Search among crystals of space group R3m that contain phosphorus for a given minimum optical phonon frequency

Which of the 15 crystals of space group R3m that contain phosphorus has a minimum optical phonon frequency of 64 cm⁻¹, within 5 cm⁻¹, is found by calculating candidates in turn with SevenNet-0 in SevenNet 0.13.0.

For each candidate, the mean atomic mass is already available:

```
candidate   mean atomic mass (u)
Ga2In3P5                   63.88
ZnGeAsP                    60.98
GaIn6P7                    69.68
In7Sb2P5                   85.87
Al2PN                      24.74
Li2Mg2PN                   17.91
MgRuBiP                    91.33
Ga7Sb2P5                   63.32
GaBP2                      35.62
Al7Sb2P5                   41.95
Al4SbAs2P                  51.31
In5SbAs2P2                 90.77
Ga5SbAs2P2                 68.22
Ga5SbP2N2                  56.03
In7As6P                    91.73
```

Within crystals of space group R3m that contain phosphorus, earlier results show that candidates with a higher mean atomic mass mostly have a lower minimum optical phonon frequency. The next candidate is chosen accordingly.

The search begins with Li2Mg2PN, which gives 186 cm⁻¹.

The value is above the target. The next candidate, GaIn6P7, has a higher mean atomic mass of 69.68 u and yields 32 cm⁻¹.

A line through the last two points meets the target at a mean atomic mass of about 58.92 u. ZnGeAsP, with 60.98 u, lies closest and yields 61 cm⁻¹.

The result is within the tolerance, so this is the crystal that was looked for.